Na5LiS6 (Amm2): the biaxial strain in the (010) plane required for a given minimum direct gap

It was to be found at which biaxial strain in the (010) plane the minimum direct gap of Na5LiS6 (Amm2) comes to 1.513 eV, within 0.008 eV. For this, calculations were run with PBEsol in GPAW 26.7.0. No runs can be made at settings other than 0, +0.8, +1.6 and +2.4 %.

At 0 %, the first run gave 1.613 eV.

Since the first run already used an extreme setting and its value came out too high, the search could only continue in one direction. The next run was made at +1.6 %, which gave 1.510 eV. This lies within the tolerance, and the search was stopped after two runs.